Here the question is at what biaxial strain in the (001) plane the mean nearest-neighbour distance of ZnCd3Te4 (Cm) comes to 2.701 Å within 0.002 Å, and it is answered by PBEsol calculations run in VASP. At -3, -1.5, 0, +1.5 and +3 %, and at no other setting, runs could be performed.

The search begins at 0 %, where the result is 2.723 Å.

It is known that stretching a crystal usually moves its atoms apart. With the current value too high, -3 % is chosen next and yields 2.700 Å. Since this is within the tolerance, no further runs are needed, and the search is complete after two runs.